Searching among crystals of four elements for a given density

The search looks among 12 crystals of four elements for one with a density of 4.21 g/cm³, to within 0.30 g/cm³. Candidates are calculated one after the other with SevenNet-l3i5 in SevenNet 0.13.0. The mean atomic mass of each candidate is already known and is listed below:

| candidate | mean atomic mass (u) |
|---|---|
| Al6SeC3S2 (P31m) | 28 |
| Ti2SnPb3O9 (P-3m1) | 65 |
| Ca2MgPdPt (Imm2) | 81 |
| Sr2Si2GeO8 (P4bm) | 33 |
| Ti4TaAlGa4 (C2/m) | 68 |
| Lu2YBiO6 (P4/mmm) | 74 |
| Sc2ZnGeN4 (P-6m2) | 35 |
| Sr2Li2AlSn (P6_3mc) | 56 |
| TiTaNbRu3 (Pmm2) | 104 |
| MnFeW4B4 (P4/m) | 89 |
| La2VRuO6 (P4/mmm) | 53 |
| NiRuSiGe (P2_1) | 65 |

The choice is guided by a trend seen in earlier results for crystals of four elements: those with a higher mean atomic mass mostly show a higher density.

The first candidate is Lu2YBiO6, with a density of 8.32 g/cm³. Too high, so Sc2ZnGeN4 is tried next, with a lower mean atomic mass of 35 u. Its result is 4.67 g/cm³. On a straight line through the two latest results, the target corresponds to a mean atomic mass near 30 u. Next is Al6SeC3S2, the closest of those left at 28 u. It gives 2.88 g/cm³. By a linear estimate from the last two results, the target lies near a mean atomic mass of 33 u. The closest remaining candidate is Sr2Si2GeO8 (33 u), which gives 4.05 g/cm³. This is the crystal the search was looking for, found after four runs.